Calculations with r2SCAN+D3(BJ) in the unnamed plane-wave code are carried out on 13 crystals that contain zirconium, one at a time, to find one with a formation energy of −1.0237 eV/atom, within 0.0800 eV/atom.

For all candidates, the mean atomic mass is available in advance. The values are as follows.

| candidate | mean atomic mass (u) |
|---|---|
| ZrHfTiGeO8 (P2) | 43 |
| Zr2Te3Se (P-3m1) | 107 |
| SrZrSeO2 (P4/mmm) | 58 |
| ZrTe2 (Cmce) | 115 |
| ZrHf3Te5Se3 (Cm) | 125 |
| ZrPtSe2S2 (Pm) | 85 |
| ZrHfSiGeO8 (I-4) | 42 |
| ZrHfTi2S8 (P-1) | 52 |
| Zr3TiSe8 (Pmm2) | 79 |
| ZrHfSe6 (P-1) | 93 |
| Zr3CN2 (C2/m) | 52 |
| ZrHfSi2O8 (Pm) | 38 |
| LaZr2CuO6 (P4/mmm) | 48 |

Previous calculations on crystals that contain zirconium show a tendency for the formation energy to be higher when the mean atomic mass is higher. This tendency informs the choice of the next candidate.

1. Starting with SrZrSeO2, the result obtained is −2.8349 eV/atom.
2. Being below the target, this result points to a crystal with a higher mean atomic mass. ZrTe2, whose mean atomic mass is 115 u, gives −1.0471 eV/atom.

The value agrees with the target of −1.0237 eV/atom within the tolerance, so this crystal is the one being looked for.